The volume per atom is to be calculated with r2SCAN+SOC in the unnamed plane-wave code, one crystal at a time, until one of 9 crystals that contain oxygen is found with a value of 12.6 Å³, within 0.2 Å³.

The mean atomic mass of each candidate is already known and is listed below.

| candidate | mean atomic mass (u) |
|---|---|
| ZrO2 (C2/m) | 41.1 |
| KTaO3 (cubic perovskite) | 53.6 |
| HfSiO4 (I4_1/amd) | 45.1 |
| BaO (rock salt) | 76.7 |
| ZrO2 (fluorite) | 41.1 |
| ZrO2 (P4_2/nmc) | 41.1 |
| BaTiO3 (P4mm) | 46.6 |
| In2O3 (R-3c) | 55.5 |
| BaZrO3 (cubic perovskite) | 55.3 |

For crystals that contain oxygen, earlier results suggest that the mean atomic mass and the volume per atom mostly rise together. Candidates with a higher mean atomic mass are therefore expected to have a larger volume per atom.

1. We start with BaO. Its volume per atom comes out as 21.3 Å³.
2. The result lies above the target, which points to a lower mean atomic mass. The next candidate is HfSiO4, with 45.1 u, and it gives 10.8 Å³.
3. Joining the last two results by a straight line gives a mean atomic mass of roughly 50.5 u for the target. The nearest candidate left is KTaO3 (53.6 u), and it gives 12.7 Å³.

This crystal is the one that was looked for, so the search ends here.